# A worked search: effective electron mass across crystals that contain tin

In this example we search 10 crystals that contain tin for one with an effective electron mass of 0.28 mₑ, within 0.02 mₑ. Each candidate's effective electron mass is calculated in turn with PBE+D3(BJ) in CP2K. Note for beginners: the structures were not relaxed with the same method. That step was done beforehand with PBEsol. The table below lists the band gap of each candidate, taken from earlier calculations.

| candidate | structure | band gap (eV) |
|---|---|---|
| KLaSn2O6 | P4/mmm | 1.4 |
| Mg4SiSnO8 | I-4 | 2.9 |
| SiGe2SnO8 | C2/m | 1.7 |
| ZnCdSn2O4 | Pmm2 | 1.2 |
| SiGeSnN4 | Cm | 1.3 |
| SnSiO4 | C2 | 3.1 |
| Cs4SnPbCl12 | P4/mmm | 1.8 |
| SnSiO4 | P2 | 2.2 |
| Cs2SnCl6 | Fm-3m | 2.7 |
| Cd4SiSnO8 | I-4 | 1.0 |

Earlier results for crystals that contain tin show that those with a larger band gap mostly have a larger effective electron mass. We use this to guide our choice.

We start with Mg4SiSnO8, whose effective electron mass comes out as 0.37 mₑ. Too high. Following the rule of thumb, we move to a smaller band gap and try Cs2SnCl6 (2.7 eV), which gives 0.56 mₑ. With Cs2SnCl6, we have moved away from the target despite the rule of thumb. The band gap alone does not decide the result, and we carry on searching. We are above the target, so we go to SiGeSnN4, whose band gap is smaller at 1.3 eV. This gives 0.27 mₑ. That is close enough to the target of 0.28 mₑ, so the search ends with this crystal.